Screening crystals that contain titanium by Young's modulus

Among 12 crystals that contain titanium, the aim is to find one with a Young's modulus of 174 GPa, within 9 GPa, by calculating the Young's modulus with PET-MAD-S 1.6 in UPET for one candidate after another. Values of the mean nearest-neighbour distance for all candidates are available from earlier calculations and appear below.

| candidate | structure | mean nearest-neighbour distance (Å) |
|---|---|---|
| HfTiMo2S8 | C2/m | 2.44 |
| TiSi | rock salt | 2.53 |
| Ti2NbN3 | Immm | 2.11 |
| Ti3Nb2Al3 | P6_3/mcm | 2.67 |
| Zr2HfTi2N5 | R-3m | 2.20 |
| Ti4Ru2C3N3 | Pm | 2.07 |
| HfTiNbN3 | I4mm | 2.15 |
| Ti2TaNbN4 | P2/m | 2.13 |
| TiAl2W | P4/mmm | 2.77 |
| HfTiW2Mo2 | Imm2 | 2.79 |
| TiMoSi2Ge2 | F222 | 2.56 |
| Ti2W5 | Fmmm | 2.74 |

The choice is guided by earlier results for crystals that contain titanium: in these, a larger mean nearest-neighbour distance mostly comes with a lower Young's modulus.

The search starts with Ti2NbN3, which gives 336 GPa. With the result above the target, TiMoSi2Ge2 is chosen for its larger mean nearest-neighbour distance of 2.56 Å. It gives 291 GPa. That is too high, so a crystal with a larger mean nearest-neighbour distance comes next: TiAl2W, whose mean nearest-neighbour distance is 2.77 Å. It gives 178 GPa. Since this is within the tolerance of the target value, this crystal is the one that was looked for, found after three runs.